## Target volume per atom of ZnAg2GeS4 (I-4): scan over biaxial strain in the (001) plane

This search looked for the biaxial strain in the (001) plane at which ZnAg2GeS4 (I-4) had a volume per atom of 19.981 Å³, within 0.020 Å³. All runs used LDA in GPAW 26.7.0. Calculations were possible only at -1.5, -0.75, 0, +0.75 and +1.5 %, so the search was restricted to these settings.

A first run was made at +0.75 %. It gave 20.217 Å³. So far the value had been too high. It is established that stretching a crystal usually gives it more volume, so −0.75 % was chosen for the next run, and it gave 20.065 Å³. From the last two runs, a linear estimate placed the target near −1.58 %. We used the closest available setting, −1.5 %, and obtained 19.980 Å³. With this result inside the tolerance, the search was complete after three runs.